### Crystals that contain sulfur screened for a given maximum zone-centre phonon frequency without LO shift

Among 11 crystals that contain sulfur, we looked for a crystal with a maximum zone-centre phonon frequency without LO shift of 343.75 cm⁻¹, within 10.00 cm⁻¹. Each candidate was calculated separately with PBEsol in VASP.

We started from the mean nearest-neighbour distance of the candidates, which earlier calculations had already provided, as given below.

| candidate | mean nearest-neighbour distance (Å) |
|---|---|
| Ca2MgSO6 (Fm-3m) | 1.8846 |
| Mg2HgSe2S (I-4m2) | 2.5316 |
| MgS2 (R-3m) | 2.2515 |
| GaCuSeS (Pmm2) | 2.3043 |
| MgTiBi2S6 (R3) | 2.5008 |
| PbSnS2 (P4/nmm) | 2.8635 |
| Cd4TeSeS2 (Cm) | 2.5837 |
| TlCdSbS (R3m) | 2.6723 |
| Hg4TeS3 (P-4m2) | 2.5939 |
| Mg3SeS2 (I-4m2) | 2.4718 |
| Zn2PbSeS2 (I-4m2) | 2.4457 |

Earlier results for crystals that contain sulfur showed that those with a larger mean nearest-neighbour distance mostly had a lower maximum zone-centre phonon frequency without LO shift, and this guided the choice of candidates.

The calculation for the first candidate, Ca2MgSO6, gave 848.63 cm⁻¹.

The result was above the target, and we moved to a larger mean nearest-neighbour distance with Hg4TeS3 (2.5939 Å), which gave 252.84 cm⁻¹.

Drawing a straight line through the last two results gave a mean nearest-neighbour distance of about 2.4857 Å for the target. We chose Mg3SeS2, whose mean nearest-neighbour distance of 2.4718 Å was nearest among those left, and obtained 367.42 cm⁻¹.

A straight line through the last two results put the target at a mean nearest-neighbour distance of about 2.4970 Å. Of the candidates left, MgTiBi2S6 came nearest, at 2.5008 Å, and it gave 341.79 cm⁻¹.

This was the crystal in question, found after four runs.